We want the biaxial strain in the (0001) plane that brings the phonon-limited electron mobility at 300 K of BaAlGeH (P3m1) to 122.9 cm²/(V s), give or take 1.0 cm²/(V s). Calculations with PBEsol, run in Quantum ESPRESSO, are used to find it. The mobility also draws on other calculations: HSE06 bands from VASP, and GGA electron–phonon couplings from Quantum ESPRESSO. Runs can only be done at -2, -1, 0, +1 and +2 %. Nothing in between is available.

We begin at 0 %, which gives 132.8 cm²/(V s). Too high so far. A second run at −2 % is needed to see which way to move. Result: 114.3 cm²/(V s).

On a straight line through the last two results, the target would lie at about −1.1 %. The nearest setting to hand is −1 %. It gives 122.6 cm²/(V s). That is near enough to 122.9 cm²/(V s). Search finished after three runs.